The question is at which biaxial strain in the (0001) plane the Fermi velocity of ReTeS (R3m) reaches 2.84 ×10⁵ m/s, within 0.02 ×10⁵ m/s. I answered it with rev-vdW-DF2 calculations in CP2K 2026.2. The structures were relaxed beforehand with r2SCAN+D3(BJ), not with the method used for these values. Keep in mind that I can only compute at -1, 0, +1 and +2 %.

I started at 0 % and got 3.00 ×10⁵ m/s.

The value is above the target, and with a single point I can't tell the direction, so I tried +1 % next, which gives 2.85 ×10⁵ m/s.

That is within the tolerance, so I stopped there.